## Search for the strain along [001] under uniaxial stress that gives AlP (zinc blende) the wanted minimum direct gap

Here the question is at what strain along [001] under uniaxial stress the minimum direct gap of AlP (zinc blende) comes to 3.010 eV within 0.006 eV, and it is answered by PBEsol calculations run in Quantum ESPRESSO 7.5. Only the settings 0, +0.8, +1.6 and +2.4 % were accessible in the calculations.

The first run, at 0 %, gives 3.133 eV. Here the opening run sat at a limit of the range and came out too high. The search therefore turns to the remaining side, where +1.6 % gives 3.051 eV.

A straight line through the last two runs reaches the target at about +2.40 %. The nearest available setting is +2.4 %, which gives 3.006 eV. This lies within the tolerance, so the search ends here.

The table below collects every run from the preceding text, in the order of execution.

```
strain (%)  minimum direct gap (eV)
0                             3.133
1.6                           3.051
2.4                           3.006
```